Search among crystals of four elements for a given density

Aim: find which of 13 crystals of four elements has a density of 4.517 g/cm³, within 0.200 g/cm³. The density is calculated with PBE in VASP, one candidate at a time. The candidates, with their known mean atomic mass:

| candidate | structure | mean atomic mass (u) |
|---|---|---|
| TiNbPb2O6 | P4/mmm | 65.12 |
| ZrHf2GeO8 | C222 | 54.07 |
| LiMnPO4 | I-4 | 22.41 |
| Al4SbAsP2 | Cm | 45.82 |
| Ba2H3NO6 | P-62m | 32.31 |
| GeSnBi4Te8 | C2/m | 146.29 |
| Pd6BiSb3Se4 | Cm | 109.19 |
| Ta2NbVSi4 | Pmmm | 77.26 |
| Sr2HfTiO6 | Amm2 | 49.76 |
| LaRuBi2O6 | R3 | 75.39 |
| Ba2Tl2CuO6 | Cmce | 76.63 |
| TiTa2RuO8 | P2/m | 53.24 |
| Al2GaInN4 | I-4 | 36.82 |

The choice uses a trend seen before in crystals of four elements. Crystals of this kind with a higher mean atomic mass mostly have a higher density.

First candidate: LaRuBi2O6. Its density comes out at 8.086 g/cm³.

Too high. So the next candidate has a lower mean atomic mass. This is LiMnPO4, at 22.41 u. Result: 2.894 g/cm³.

A straight line through the last two results puts the target at a mean atomic mass of about 38.97 u. Closest among those left is Al2GaInN4 (36.82 u), which gives 5.051 g/cm³.

A straight line through the last two results puts the target at a mean atomic mass of about 33.25 u. Of the candidates left, Ba2H3NO6 comes nearest with 32.31 u, and it gives 3.870 g/cm³.

Result: no match found. The target was 4.517 g/cm³. The search rule and the completed runs place the expected mean atomic mass between 32.31 u and 36.82 u. None of the remaining candidates falls in that interval. Closest value: 5.051 g/cm³, for Al2GaInN4.